This section looks for the pressure that gives AlN (wurtzite) a density of 3.321 g/cm³, allowing a tolerance of 0.010 g/cm³. The calculations were carried out with MEAM in LAMMPS. Because the available runs cover just 0, 5, 10 and 20 GPa, the question can only be answered to the resolution of these settings.

I started at 10 GPa, which gives 3.388 g/cm³. It is known that pressure raises the density. As the result up to this point was too high, this pointed towards 0 GPa, which gave 3.260 g/cm³. A straight line through the last two runs reaches the target at about 4.8 GPa. The nearest available setting is 5 GPa, which gives 3.326 g/cm³. This lies close enough to the target of 3.321 g/cm³, and the search was therefore stopped after three runs.